At which share of V replaced by W does the shear modulus of V (bcc) reach 29.83 GPa, within 4.00 GPa? Calculations with PET-OMAD-S in UPET answer this. The runs are limited to 25, 50, 75 and 100 %.

At 75 %, the first run yields 99.55 GPa.

The value is above the target. The direction is not yet known, so a second run follows at 25 %. It gives 30.77 GPa.

This is within the tolerance of the target, 29.83 GPa. The search ends here, after two runs.